## Tuning the strain normal to the plane of CuAg11Sn4 (Fmm2) by biaxial strain in the (010) plane

We look for the biaxial strain in the (010) plane at which the strain normal to the plane of CuAg11Sn4 (Fmm2) reaches −1.9 %, within 0.4 %, using PET-OMAD-S in UPET. Runs can only be done at -3, -1.5, +1.5 and +3 %.

We start at +3 % and obtain −2.9 %. So far the result is too low. Given that a crystal that is stretched in a plane usually gets thinner across it, −1.5 % is the natural next step, and it gives 2.1 %. A straight line through the last two runs reaches the target at about +2.1 %. The nearest available setting is +1.5 %, which gives −1.6 %. The target of −1.9 % is thus met within the tolerance after three runs.

For reference, all runs appear in the following table in order of execution.

| strain (%) | normal strain (%) |
|---|---|
| 3 | −2.9 |
| −1.5 | 2.1 |
| 1.5 | −1.6 |